This section follows a search for the biaxial strain in the (0001) plane at which the mean nearest-neighbour distance of Li2ZrTeO6 (R3) equals 1.985 Å within 0.001 Å, using PBE in VASP. It is worth keeping in mind that the runs are limited to a fixed set of settings, namely -1.6, -0.8, 0, +0.8 and +1.6 %.

Our first run is at 0 %. It gives 1.972 Å. As stretching a crystal usually moves its atoms apart, and the present value is too low, the search moves towards +0.8 %. With this setting we obtain 1.979 Å. The linear estimate from the last two runs is about +1.49 %. The nearest available setting is +1.6 %, and there the value is 1.985 Å. Since this lies within the tolerance, no further runs are needed. In total the search took three runs.